### Identifying a crystal with a set band gap among crystals that contain indium

The aim is a band gap of 1.9 eV (within 0.1 eV) among 10 crystals that contain indium. N12-SX calculations in VASP treat one candidate at a time. Geometry relaxation had been carried out with r2SCAN before these calculations. For every candidate, mean atomic mass is known in advance:

\begin{tabular}{lr}
\hline
candidate & mean atomic mass (u) \\
\hline
InAs (zinc blende) & 95 \\
GaIn2AsP2 (Cm) & 73 \\
In4SbAs3 (P-43m) & 101 \\
Zr2TiIn (P4/mmm) & 86 \\
InCuSe2 (P-4m2) & 84 \\
In2SbAs (P-4m2) & 107 \\
TaNbIn2O8 (P2) & 53 \\
AlIn2AsP2 (Cm) & 66 \\
InAu3Sb2 (I4/mmm) & 158 \\
In4Sb3As (P-43m) & 112 \\
\hline
\end{tabular}

Guided by earlier results for crystals that contain indium, in which a higher mean atomic mass mostly accompanies a smaller band gap, the search picks candidates accordingly. Starting with In4SbAs3 yields 0.3 eV. A lower mean atomic mass is needed, and GaIn2AsP2 (73 u) is calculated next, returning 1.4 eV. A straight line through the last two results puts the target at a mean atomic mass of about 60 u. Closest among those left is AlIn2AsP2 (66 u), which gives 1.9 eV. Since this agrees with the target of 1.9 eV, the search ends with this crystal.